**Finding a crystal with a set linear thermal expansion coefficient at 300 K among crystals of the Cu3Au type that contain platinum**

Which of 14 crystals of the Cu3Au type that contain platinum has a linear thermal expansion coefficient at 300 K of 11.38 ×10⁻⁶/K, within 0.30 ×10⁻⁶/K? The search answers this by calculating one candidate at a time with PET-OMAD-S in UPET. For each candidate, the bulk modulus is already known from previous calculations. The table collects these values.

```
candidate  bulk modulus (GPa)
Pt3Rh                     272
PtIr3                     326
InPt3                     203
AuPt3                     239
Ag3Pt                     145
AgPt3                     219
Cu3Pt                     185
Pd3Pt                     220
Pt3Ru                     279
ZrPt3                     219
PtRh3                     299
PtRu3                     309
ZnPt3                     214
Pt3Pb                     186
```

Within crystals of the Cu3Au type that contain platinum, the linear thermal expansion coefficient at 300 K is mostly smaller where the bulk modulus is higher. This rule from earlier results directs the search.

Candidate 1 is Cu3Pt, with a linear thermal expansion coefficient at 300 K of 13.62 ×10⁻⁶/K. Too high a value calls for a higher bulk modulus. The next candidate is Pd3Pt, at 220 GPa. The result is 11.40 ×10⁻⁶/K. The result matches the target of 11.38 ×10⁻⁶/K within the tolerance. The search ends with this crystal.